Tuning the lattice parameter b of AlGa4As4P (Imm2) by share of Ga replaced by In

Using VASP 6.6.1 with PBEsol, runs at several values of the share of Ga replaced by In are made until the lattice parameter b of AlGa4As4P (Imm2) is within 0.06 Å of 20.78 Å. Runs are available only at the following settings: 0, 25, 50, 75 and 100 %.

At 100 %, the starting point, the result is 21.13 Å. A first run at the edge of the range gave too high a value. There is nothing further out to try, so the search moves inward to 75 %, which yields 20.78 Å. The result lies within the tolerance, and the search is finished.